Tuning the transverse strain of ZrHf3N4 (Imm2) by strain along [010] under uniaxial stress

This section determines the strain along [010] under uniaxial stress for which ZrHf3N4 (Imm2) has a transverse strain of 0.38 %, with a tolerance of 0.04 %. The calculations were done with VASP at the PBE level. Runs are limited to -2, -1, +1 and +2 %.

The first run, at +2 %, gives -0.37 %. The current result is too low. Since a crystal that is stretched in one direction usually shrinks across it, the next run uses +1 %, on the side this indicates. It gives -0.18 %. A linear estimate from the last two points puts the target near -1.9 %. The run at -2 %, the closest available setting, gives 0.38 %. This meets the target of 0.38 % within the tolerance, and the search stops here.